The question is which strain along [11-20] under uniaxial stress gives MgAl2C2 (P-3m1) a phonon-limited electron mobility at 300 K of 198 cm²/(V s), with a tolerance of 1 cm²/(V s). PBEsol calculations in Quantum ESPRESSO settle it. For the mobility, the bands were fitted to HSE06 in VASP, and the electron–phonon couplings come from a GGA in Quantum ESPRESSO. The available settings are -1, 0, +1 and +2 %. No other setting can be run.

The first run, at 0 %, gives 222 cm²/(V s). Since the result is too high and a single run says nothing about direction, +1 % is tried next. The result is 221 cm²/(V s). Still short of the target in the right direction, the search continues at +2 %. It gives 199 cm²/(V s). Since the result is within the tolerance, the search ends.